Which pressure gives RuWO5 (I4mm) a volume per atom of 16.43 Å³, within 0.04 Å³? Each run is a PBEsol calculation in VASP 6.6.1. The available settings are 0, 1.5, 3 and 6 GPa, and no runs can be made at other values.

Run 1 at 6 GPa yields 15.99 Å³. Current value: too low. It is known that pressure lowers the volume per atom. This points to 1.5 GPa as the next setting, and it gives 16.64 Å³. Drawing a straight line through the last two results gives about 3.0 GPa. 3 GPa is the nearest setting and yields 16.42 Å³. This is within the tolerance, so the search ends.